Search among crystals of 5 elements for a target formation energy

Among 13 crystals of 5 elements, we look for one with a formation energy of -0.54 eV/atom within 0.10 eV/atom. The formation energy is calculated for one candidate at a time with r2SCAN in VASP 6.6.1. Previous calculations give the volume per atom of all candidates. They are shown in the following table.

```
candidate	volume per atom (Å³)
CdSiGeSnO7 (P1)	12.49
BaSrZrSnO6 (F-43m)	14.18
Cd4SiGe3As4P4 (P1)	23.50
RbBe2BO3F2 (R32)	12.48
RbCdHCO3 (P-6m2)	14.40
YSc2AlInN5 (C2/m)	11.73
Na3Al2AgB2S8 (C2)	19.15
NbAlSiGeO8 (I-4m2)	10.14
ZnCd3TeSe2S (Pm)	27.74
Zn2SnPbSb2As2 (C2)	29.05
ZnCu2SnSe3S (P1)	22.24
GaCuHg2Se3S (Cm)	24.63
WMoSbAsP2 (Cm)	17.13
```

Among crystals of 5 elements, a larger volume per atom mostly goes with a higher formation energy. This is known from earlier results. We use it to choose the next candidate.

The first candidate is NbAlSiGeO8, with a formation energy of -2.61 eV/atom.

The value lies below the target. The next choice is Cd4SiGe3As4P4, with a larger volume per atom of 23.50 Å³. It gives -0.17 eV/atom.

A linear estimate gives a volume per atom of about 21.47 Å³. Among the remaining candidates, ZnCu2SnSe3S comes closest at 22.24 Å³. It gives -0.50 eV/atom.

This value is within the tolerance. The search ends with this crystal, after three runs.